### Adjusting the density of Co5Cu (P2/m) by biaxial strain in the (010) plane

This section follows a search for the biaxial strain in the (010) plane at which the density of Co5Cu (P2/m) equals 9.36 g/cm³ within 0.03 g/cm³, using PET-OMat-S in UPET. The calculations can only be run at the following settings: -3, -1.5, 0, +1.5 and +3 %.

At +3 %, the starting point, the result is 8.65 g/cm³.
As stretching a crystal usually lowers its density, and the present value is too low, the search moves towards +1.5 %. With this setting we obtain 8.83 g/cm³.
A linear estimate based on the last two runs places the target at roughly −2.9 %. At −3 %, the closest setting we can use, the result is 9.35 g/cm³.
With this value inside the tolerance, the search is complete after three runs.